### Screening crystals of space group P3m1 for a target effective hole mass

The task is to identify, among 13 crystals of space group P3m1, one with an effective hole mass of 1.169 mₑ within 0.020 mₑ. Calculations with LDA in GPAW 26.7.0 are carried out for one candidate at a time. The candidates and their minimum direct gaps, as known from earlier calculations, are summarised below.

\begin{tabular}{lr}
\hline
candidate & minimum direct gap (eV) \\
\hline
AlGaInP3 & 1.111 \\
TiSi3C4 & 1.059 \\
MgZn2SeS2 & 1.780 \\
Zn5HgTe6 & 0.539 \\
W2Se3S & 1.372 \\
MgZnCdTe3 & 0.982 \\
BeCdSeS & 1.817 \\
Ga2In2Se3S & 0.551 \\
LaLuO3 & 4.306 \\
TiZnN2 & 1.371 \\
ZnBeCdTe3 & 1.223 \\
ScCuS2 & 1.443 \\
Al2GaAs3 & 1.118 \\
\hline
\end{tabular}

Within crystals of space group P3m1, earlier results suggest that the effective hole mass is mostly larger where the minimum direct gap is larger. The candidates are chosen with this in mind.

The search started from MgZn2SeS2, for which the calculated effective hole mass is 0.332 mₑ.

The last result is too low, so a crystal with a larger minimum direct gap was taken next: LaLuO3, with a minimum direct gap of 4.306 eV. It gave 1.155 mₑ.

As this agrees with the target of 1.169 mₑ, the crystal in question is the one sought, found after two runs.